The question is which biaxial strain in the (0001) plane brings the density of SrZn2Sb2 (P-3m1) to 5.71 g/cm³, within 0.02 g/cm³. Calculations with PBEsol in the unnamed code answer it. The available settings are limited to 0, +1.5, +3 and +4.5 %.

The search begins at 0 %, with a result of 5.82 g/cm³.

The last result was too high. Given that stretching a crystal usually lowers its density, +3 % is chosen next. It yields 5.61 g/cm³.

A straight line through the last two runs reaches the target at about +1.6 %. The nearest available setting, +1.5 %, gives 5.71 g/cm³.

The target was 5.71 g/cm³. This result is within tolerance, and the search stops here.